Finding the pressure that brings TlPbI2Cl (P4/mmm) to a chosen density

To find where the density of TlPbI2Cl (P4/mmm) comes to 6.133 g/cm³, within 0.050 g/cm³, we vary the pressure and calculate each setting with PBEsol in GPAW 26.7.0. Only the settings 0, 1.5, 3 and 4.5 GPa are available for calculation.

We start at 0 GPa and obtain 5.481 g/cm³. So far the result is too low, and physics points the way: pressure raises the density. The search therefore tries 3 GPa and obtains 6.127 g/cm³. That meets the target of 6.133 g/cm³ within the tolerance, so no further runs are needed.